Using PET-OMat-S in UPET, candidates among 12 crystals that contain zirconium are calculated one by one until one has a maximum zone-centre phonon frequency without LO shift within 20.00 cm⁻¹ of 215.60 cm⁻¹. For each candidate, earlier calculations provide the volume per atom:

```
candidate  structure  volume per atom (Å³)
ZrWMo2N4       P-3m1                10.613
ZrMoTe8         P422                30.516
ZrTi2NbO8       C222                13.013
ZrHf2MoC4       C2/m                11.998
ZrTi       CsCl type                19.998
ZrNbC2         P-6m2                12.646
ZrTaGe2         R-3m                19.312
ZrNbN2        P4/mmm                11.569
ZrPt2SnS8       C2/m                22.280
YZrPt4         F-43m                18.297
ScZrGaAu       F-43m                19.728
CsYZr2O6      P4/mmm                14.435
```

To choose the next candidate, use the trend seen earlier for crystals that contain zirconium: those with a larger volume per atom mostly have a lower maximum zone-centre phonon frequency without LO shift.

1. The first candidate is ZrWMo2N4, with a maximum zone-centre phonon frequency without LO shift of 792.40 cm⁻¹.
2. The result lies above the target, so ZrTi, whose volume per atom is larger at 19.998 Å³, is tried. It gives 197.41 cm⁻¹.

Here the crystal meets the target of 215.60 cm⁻¹, and no further candidates need checking.